Which of 12 crystals of four elements has a band gap of 1.727 eV, within 0.200 eV? To answer this, I calculated the band gap of one candidate after another with WC in Quantum ESPRESSO. I took the geometries from a prior relaxation with HSE06.

The mean atomic mass of each candidate is already known and is listed in the following table.

| candidate | structure | mean atomic mass (u) |
|---|---|---|
| TiZn2SnO6 | R3 | 39.33 |
| ZrTiZn2O6 | R3 | 36.58 |
| TiZn2PbO6 | R3 | 48.18 |
| TiZn2GeO6 | R3 | 34.73 |
| Al4GeSb2Te | I-42m | 68.96 |
| Zr2SiGeO8 | I-4m2 | 34.26 |
| Hf2SiGeO8 | I-4m2 | 48.81 |
| Ba3ZnN2O | P4/mmm | 74.48 |
| MgGe2SeS2 | I4/mmm | 52.11 |
| MgPb2SeS2 | I4/mmm | 96.97 |
| Cu2ZnSnS4 | I-4 | 54.93 |
| SrSc2HfO6 | P4/mmm | 45.20 |

Earlier results for crystals of four elements show that those with a higher mean atomic mass mostly have a smaller band gap. I used this to guide the choice of the next candidate. The band gap of MgGe2SeS2, the first candidate, is 0.523 eV. The value is below the target. Moving to a lower mean atomic mass, I calculated TiZn2SnO6, whose mean atomic mass is 39.33 u, and found 2.750 eV. Linearly, the last two results suggest a mean atomic mass of roughly 45.20 u. The nearest remaining candidate, SrSc2HfO6 (45.20 u), gives 1.715 eV. The search therefore ends here, with this crystal as the one sought.